Calculations with SevenNet-l3i5 in SevenNet are used to determine the share of Sn replaced by C at which the lattice parameter c of SiSn (P-6m2) equals 5.6575 Å, within 0.0700 Å. Only a limited set of settings is available for the calculations, namely 0, 33.3, 66.7, 83.3 and 100 %.

First, the calculation is carried out at 66.7 %. The result is 5.8261 Å.

As the result lies too high and one run gives no direction, a second calculation is carried out at 83.3 %. It yields 5.6441 Å. Since this lies within the tolerance, no further run is needed.